Calculations with MACE-MPA-0 in MACE 0.3.16, made for one candidate at a time, are used to identify which of 9 crystals that contain aluminium has a bulk modulus of 97 GPa, within 5 GPa.

For each candidate, the volume per atom is known from earlier calculations and is given here.

```json
[
  {"candidate": "ZrAlFe4 (Pmma)", "volume per atom (Å³)": 13.57},
  {"candidate": "VAlC2 (P3m1)", "volume per atom (Å³)": 11.09},
  {"candidate": "AlIn4As5 (R3m)", "volume per atom (Å³)": 28.34},
  {"candidate": "Sc2AlSi2 (Immm)", "volume per atom (Å³)": 17.54},
  {"candidate": "ScAlBi2O6 (C2/m)", "volume per atom (Å³)": 13.04},
  {"candidate": "TaAlRu2 (P4/mmm)", "volume per atom (Å³)": 14.84},
  {"candidate": "Al2Co6C (P4/mmm)", "volume per atom (Å³)": 10.74},
  {"candidate": "Al2CS (R3m)", "volume per atom (Å³)": 15.62},
  {"candidate": "Al5Cu (C2/m)", "volume per atom (Å³)": 15.56}
]
```

Guided by earlier results for crystals that contain aluminium, in which a larger volume per atom mostly came with a lower bulk modulus, the search picks its candidates accordingly. The search starts with TaAlRu2, whose bulk modulus is found to be 268 GPa. This is too high, so a crystal with a larger volume per atom comes next: Sc2AlSi2, whose volume per atom is 17.54 Å³. It gives 99 GPa. Since its value falls within the tolerance, this crystal is the one sought.